### A worked example: share of Ga replaced by Al and the band gap of GaInN2 (Pm)

Here we search for one setting. What share of Ga replaced by Al brings the band gap of GaInN2 (Pm) to 0.625 eV? We accept any result within 0.030 eV. The runs use VASP with PBE. The available settings are 0, 25, 50, 75 and 100 %. No values in between can be computed here.

Run one, at 75 %, gives 0.734 eV. We are too high, and one point says nothing about the slope. Next we run at 25 %, and get 0.438 eV.

From a straight line through the last two results, we expect the target near 57 %. The nearest setting on offer is 50 %. There we get 0.607 eV. This is within the tolerance, and the search ends. In total we made three runs.

Below, each run appears once, in the order in which it was made.

| share replaced (%) | band gap (eV) |
|---|---|
| 75 | 0.734 |
| 25 | 0.438 |
| 50 | 0.607 |